Calculations with PBEsol in VASP 6.6.1 were used to determine the biaxial strain in the (100) plane at which the volume per atom of CoNiPt2 (Pmmm) reaches 13.40 Å³, within 0.04 Å³. No settings other than -1.5, 0, +1.5 and +3 % were considered in the calculations.

At 0 %, the first run yields 12.87 Å³.

The next run used +3 %, which gave 13.42 Å³. This setting was chosen on the side indicated by physics, since stretching a crystal usually gives it more volume and the preceding value was too low.

The deviation from the target is within the tolerance. The search was therefore closed.

An interpolation between the runs gives about +2.89 % for exactly 13.40 Å³.